Target: a mean nearest-neighbour distance of 2.2284 Å ± 0.0040 Å for Sc2SeO2 (I4/mmm). The setting varied is pressure, and each run is a PBE calculation in SIESTA 5.4.2. The available settings are limited to 0, 5, 10 and 15 GPa.

The search begins at 0 GPa, which yields 2.2969 Å. It is known that pressure usually brings the atoms closer together. As the value at this point was too high, 5 GPa was chosen next and returned 2.2693 Å. The change was in the right sense but insufficient, so 10 GPa is tried, with a result of 2.2464 Å. Drawing a straight line through the last two results puts the target near 13.9 GPa. At 15 GPa, the nearest setting available, the value is 2.2265 Å. This meets the target within the tolerance, and the search finished after four runs.

The following table sets out each of these runs in turn, from first to last.

| pressure (GPa) | mean nearest-neighbour distance (Å) |
|---|---|
| 0 | 2.2969 |
| 5 | 2.2693 |
| 10 | 2.2464 |
| 15 | 2.2265 |